This section looks at the mean nearest-neighbour distance of ZnSiN2 (R3m). We look for the biaxial strain in the (0001) plane where it equals 1.7500 Å, within 0.0010 Å. All runs use PBEsol in Quantum ESPRESSO. The runs are limited to -4.5, -3, -1.5 and 0 %.

The first run is at 0 %. It gives 1.7775 Å.
It is known that stretching a crystal usually moves its atoms apart. The current value is too high, so the next setting was -1.5 %. This run gave 1.7679 Å.
A straight line through the last two runs reaches the target at about -4.3 %. The nearest setting we can use is -4.5 %. It gives 1.7501 Å.
So the target of 1.7500 Å is met within the tolerance. It took three runs.